Which of 12 crystals of space group P3m1 has a lattice parameter a of 4.3020 Å, within 0.0500 Å? We calculate the lattice parameter a one candidate at a time with revPBE in Quantum ESPRESSO. The candidates and their known mean atomic masses are as follows.

| candidate | mean atomic mass (u) |
|---|---|
| TiNbCN | 41.7 |
| B3SbAsP | 43.3 |
| Hf2TiC2N | 73.8 |
| In3SbAsP | 95.4 |
| ZnCdHgTe3 | 126.9 |
| YInO3 | 50.3 |
| Al3SbAsP | 51.4 |
| LaYO3 | 55.2 |
| Hf2NbC2N | 81.3 |
| ZnCdHgSe3 | 102.5 |
| Ga3SbAsP | 72.8 |
| GaAlN2 | 31.2 |

Earlier results for crystals of space group P3m1 show that those with a higher mean atomic mass mostly have a larger lattice parameter a. This guides the choice of candidates.

First up is YInO3: 3.5943 Å.

With the result too low, we turn to Hf2NbC2N, which has a higher mean atomic mass (81.3 u). Result: 3.2459 Å.

The result of Hf2NbC2N moved away from the target, against the rule of thumb, so mean atomic mass is not all that counts. The search continues. With the result too low, we turn to ZnCdHgTe3, which has a higher mean atomic mass (126.9 u). Result: 4.6377 Å.

With the result too high, we turn to ZnCdHgSe3, which has a lower mean atomic mass (102.5 u). Result: 4.3289 Å.

Here the search ends, since this is the crystal that was looked for.